The isotropic strain at which BP (zinc blende) attains a given minimum direct gap

Calculations with r2SCAN in the unnamed code serve to find the isotropic strain at which the minimum direct gap of BP (zinc blende) equals 3.58 eV within 0.01 eV. Runs could be performed at 0, +0.5, +1, +1.5, +2, +2.5 and +3 % and at no other settings.

The initial run at +2 % yields 3.52 eV. The value is too low, but one run cannot show the direction. A second run at +1 % gives 3.56 eV. A linear estimate from the last two runs puts the target near +0.50 %. The closest setting available is +0.5 %, which gives 3.58 eV. This lies within the tolerance, and the search ends after three runs.

The runs described above are listed below in the order in which they were made.

| strain (%) | minimum direct gap (eV) |
|---|---|
| 2 | 3.52 |
| 1 | 3.56 |
| 0.5 | 3.58 |